**Reaching a target mean nearest-neighbour distance for MgGa2Te4 (I-4) by varying the share of Te replaced by Se**

We look for the share of Te replaced by Se that brings the mean nearest-neighbour distance of MgGa2Te4 (I-4) to 2.650 Å, with a tolerance of 0.010 Å. The calculations use PBEsol as implemented in the unnamed plane-wave code. The calculations are limited to a fixed set of settings, namely 0, 25, 50, 75 and 100 %.

The first run, at 100 %, gives 2.443 Å. Next came 50 %, which gave 2.511 Å. It was chosen because the first run, made at the outermost setting, had produced a value that was too low, leaving only the settings on one side. The step helped, though not enough. Continuing to 0 % gives 2.655 Å. That meets the target: at 0 %, the result is 2.655 Å, after three runs in total.

All runs mentioned above appear in the table below, arranged in the order in which they were performed.

```
share replaced (%)	mean nearest-neighbour distance (Å)
100	2.443
50	2.511
0	2.655
```